Among 12 crystals of space group Cm, one with an effective hole mass of 0.557 mₑ, within 0.050 mₑ, is sought. Each candidate gets its own GLLB-SC calculation in GPAW. The crystal structures had been relaxed with r2SCAN before these calculations.

Known minimum direct gap of the candidates, taken from earlier calculations:

| candidate | minimum direct gap (eV) |
|---|---|
| Sc2Al3BN6 | 5.08 |
| Cd5SeS4 | 2.00 |
| MgCd5S6 | 2.82 |
| Cd2SeS | 1.76 |
| Y2Sc3Al3N8 | 2.73 |
| ZnCdTe2 | 1.51 |
| ZnCdHgTe3 | 0.69 |
| MgCd5SeS5 | 2.54 |
| MgZnCd4Te6 | 1.71 |
| Cd2Bi2S4IBr | 3.19 |
| Zn2BeHg3S6 | 1.44 |
| Ga5InN6 | 2.26 |

Guide for the choice: in earlier results for crystals of space group Cm, minimum direct gap and effective hole mass mostly rise together, a larger minimum direct gap with a larger effective hole mass.

Starting with ZnCdTe2: 0.242 mₑ. That is below the target, so the next candidate should have a larger minimum direct gap: Ga5InN6, whose minimum direct gap is 2.26 eV. It gives 0.525 mₑ. Found after two runs: this crystal is within the tolerance of the target value.